Which of 10 crystals that contain antimony has a minimum direct gap of 2.29 eV, within 0.06 eV? We calculate the minimum direct gap for one candidate at a time, with PBE in VASP. Earlier calculations give the formation energy of each candidate. The table lists them.

<table>
<tr><th>candidate</th><th>structure</th><th>formation energy (eV/atom)</th></tr>
<tr><td>Al3InSb4</td><td>R3m</td><td>-0.14</td></tr>
<tr><td>Na3SbSe3</td><td>P2_13</td><td>-0.84</td></tr>
<tr><td>Al3SbP2</td><td>P3m1</td><td>-0.40</td></tr>
<tr><td>NaSbSe2</td><td>R-3m</td><td>-0.64</td></tr>
<tr><td>Al4Sb2AsP</td><td>P1</td><td>-0.31</td></tr>
<tr><td>MgBiSbSe4</td><td>C2/m</td><td>-0.59</td></tr>
<tr><td>Cs2BiSbO4</td><td>C2</td><td>-1.44</td></tr>
<tr><td>KSbO2</td><td>R-3m</td><td>-1.21</td></tr>
<tr><td>GeSnSb4S8</td><td>Cm</td><td>-0.20</td></tr>
<tr><td>Al3GaSb2As2</td><td>Fmm2</td><td>-0.27</td></tr>
</table>

Among crystals that contain antimony, a higher formation energy mostly goes with a smaller minimum direct gap, as earlier results show. This guides our next pick.

Candidate one is Al3InSb4. The calculation gives 0.56 eV. The value falls short. We choose KSbO2, whose formation energy of -1.21 eV/atom is lower. The calculation yields 1.46 eV. This is too low. So we pick a crystal with a lower formation energy: Cs2BiSbO4, with -1.44 eV/atom. It gives 2.28 eV. This crystal meets the target. No further calculation is needed.